Finding a target minimum direct gap among crystals of space group P6_3mc

The question is which of these 10 crystals of space group P6_3mc has a minimum direct gap of 3.85 eV, within 0.10 eV. The minimum direct gap is calculated with TPSS in Quantum ESPRESSO, one candidate at a time. All geometries come from an earlier relaxation with r2SCAN. For each candidate the mean atomic mass is already available, as listed here.

| candidate | mean atomic mass (u) |
|---|---|
| HfSiC2 | 58 |
| Ba3BPO7 | 47 |
| MgCd2S3 | 58 |
| CdS | 72 |
| SiC | 20 |
| ZnS | 49 |
| CuCSN | 30 |
| ZnHgS2 | 83 |
| Ba3AlPO7 | 48 |
| ZrSiC2 | 36 |

Among crystals of space group P6_3mc, a higher mean atomic mass has mostly gone with a smaller minimum direct gap in earlier results, so the next candidate is chosen accordingly.

The search begins with Ba3BPO7, which gives 4.00 eV. That is too high, so the next pick has a higher mean atomic mass: ZnS, with 49 u. It gives 2.39 eV. Too low. The next candidate is Ba3AlPO7, whose mean atomic mass is lower at 48 u, and it gives 3.84 eV. After three runs, the target is met by Ba3AlPO7 with 3.84 eV.